The aim is to find the biaxial strain in the (001) plane that gives SrCl2 (fluorite) a mean nearest-neighbour distance of 2.966 Å, to within 0.002 Å. We run calculations with LDA in SIESTA 5.4.2 to find it. The runs are limited to 0, +1, +2 and +3 %.

The first run is at 0 %. It gives 2.954 Å. The value so far is too low. We know that stretching a crystal usually moves its atoms apart. So the next run used +1 %. It gave 2.967 Å. That is close enough to the target of 2.966 Å. The search stops here. If we interpolate between the runs, the value would be exactly 2.966 Å at about +0.92 %.